**Exercise: searching crystals of space group P-3m1 for a wanted maximum zone-centre phonon frequency without LO shift**

The task is to find, among 12 crystals of space group P-3m1, a crystal whose maximum zone-centre phonon frequency without LO shift is 323 cm⁻¹. A deviation of 6 cm⁻¹ is allowed. The calculations use PBE+D3(BJ) in VASP, one crystal after another.

Start with what is known. Earlier calculations give the following volumes per atom for the candidates.

| candidate | volume per atom (Å³) |
|---|---|
| PtPbS4 | 20.1 |
| ReTeS | 20.0 |
| CaH2O2 | 10.6 |
| Sc2Zn2S5 | 18.5 |
| NbSnS4 | 20.3 |
| GaInSe2 | 26.9 |
| GaInTe2 | 32.6 |
| K3BrCl2 | 28.0 |
| GaInS2 | 23.8 |
| Ga2SeS | 23.0 |
| ZrHf2S6 | 21.6 |
| Hf3Se2S4 | 22.4 |

What do earlier results tell us? For crystals of space group P-3m1, the maximum zone-centre phonon frequency without LO shift is mostly lower when the volume per atom is larger. We pick candidates with this in mind.

Start with GaInTe2. Its maximum zone-centre phonon frequency without LO shift is 244 cm⁻¹. We are too low. A crystal with a smaller volume per atom should help. K3BrCl2 has 28.0 Å³ and gives 130 cm⁻¹. For K3BrCl2 the value moved the wrong way. The rule of thumb fails here. The volume per atom alone does not decide the result. We continue. We are too low. A crystal with a smaller volume per atom should help. GaInSe2 has 26.9 Å³ and gives 264 cm⁻¹. The value is below the target. The next candidate should have a smaller volume per atom. We take Ga2SeS, whose volume per atom is 23.0 Å³. The result is 336 cm⁻¹. By a linear estimate, the target needs a volume per atom of about 23.7 Å³. The nearest crystal left is GaInS2, with 23.8 Å³. Its value is 323 cm⁻¹. This matches the target of 323 cm⁻¹, so this crystal is the answer.